## Finding the thickness of a film with (100) faces that gives TeO3 (Pnma) the ionisation energy we want

Which thickness of a film with (100) faces gives TeO3 (Pnma) an ionisation energy of 7.756 eV, to within 0.030 eV? We find out by calculating with RPBE in GPAW 26.7.0. We don't relax the structures in these runs. That step uses PBE, a different method, and happens first. The runs are limited to 5.3, 7.9, 10.6 and 13.2 Å, and nothing in between.

Our first try is at 13.2 Å, and it comes out at 8.316 eV. Starting at an end of the range, we get a value that is too high. That leaves one direction to search in. 10.6 Å comes next and gives 8.315 eV. The value moves toward the target without reaching it. We step further to 7.9 Å and get 8.296 eV. We move in the right direction, just not far enough. Next comes 5.3 Å, and it gives 7.748 eV. Close enough: the result sits within the tolerance, so the search ends here.